Ionisation energy screening of films with (11-20) faces that contain antimony

We search 10 films with (11-20) faces that contain antimony for an ionisation energy of 5.29 eV within 0.04 eV, running PBE0@PBE in GPAW on one candidate after another. A prior PBE relaxation fixes the structures used here.

Earlier calculations give the band gap of each candidate, as listed below.

```
candidate           crystal structure                    film  band gap (eV)
Al2SbAs(11-20)                    R3m                   8.5 Å          2.140
GaAlSb2(11-20)                    R3m                   8.8 Å          1.877
Al2GaSb3(11-20)                  P3m1                   8.8 Å          1.940
Al4SbAs2P(11-20)                    –  8 Å, Sb at the surface          2.216
InAlSb2(11-20)                    R3m                   6.8 Å          1.260
BaSb2O6(11-20)                  P-31m                  10.8 Å          4.628
Al2SbP(11-20)                     R3m                   8.3 Å          2.161
BiSb(11-20)                       R3m                   6.7 Å          1.066
K2Sn2SbAs(11-20)                 P3m1                   4.3 Å          1.858
Al8SbAs4P2N(11-20)                  –   8 Å, N at the surface          2.566
```

Within films with (11-20) faces that contain antimony, a larger band gap mostly means a higher ionisation energy, as earlier results show. This trend steers the selection.

1. Starting with Al2GaSb3(11-20), we obtain 5.43 eV.
2. Above target. Next comes K2Sn2SbAs(11-20), with a smaller band gap (1.858 eV), and the result is 3.80 eV.
3. Too low. The next choice is GaAlSb2(11-20), with a larger band gap of 1.877 eV, and it returns 5.32 eV.

GaAlSb2(11-20) meets the target with 5.32 eV, after three runs.